To identify, among 11 crystals of space group P4/mmm, a crystal with a Debye temperature of 204 K to within 20 K, r2SCAN calculations in VASP are carried out for one candidate after another.

Each candidate's mean atomic mass is known from the outset and appears in the table that follows.

| candidate | mean atomic mass (u) |
|---|---|
| Sc3InN4 | 38.21 |
| GeSnTe2 | 111.63 |
| Sc3AlN4 | 27.23 |
| BaTaPO2 | 76.25 |
| CaPbF4 | 53.88 |
| YBi2ClO4 | 75.79 |
| NbMoC2 | 53.22 |
| CdHgS2 | 94.28 |
| Sc3GaN4 | 32.58 |
| AuPd2Sn | 132.13 |
| HfTiC2 | 62.59 |

The choice is guided by earlier results for crystals of space group P4/mmm, in which the Debye temperature is mostly lower where the mean atomic mass is higher.

We begin with Sc3InN4, which gives 749 K. To lower the result, a candidate with a higher mean atomic mass is needed, and GeSnTe2 (111.63 u) is calculated next, giving 252 K. Being too high, the result points towards a higher mean atomic mass. The choice falls on AuPd2Sn (132.13 u), which gives 212 K. This crystal therefore meets the requirement, and the search is complete.